At which strain along [0001] under uniaxial stress does the minimum direct gap of Ga3In5Se6S2 (P3m1) come to 0.854 eV, within 0.010 eV? Calculations with r2SCAN+rVV10 in VASP answer this. The crystal structures were relaxed with PBE+D3(BJ) before these calculations. Runs are available only at the following settings: -1.6, -0.8, 0, +0.8 and +1.6 %.

The first run, at 0 %, gives 0.911 eV. Since the result lies above the target and one run says nothing about the trend, a second run is made at -1.6 %. It yields 0.796 eV. The last two runs, joined by a straight line, give an estimate of about -0.79 %. The next run therefore goes to -0.8 %, the nearest available setting, giving 0.854 eV. The result lies within the tolerance, and the search is finished.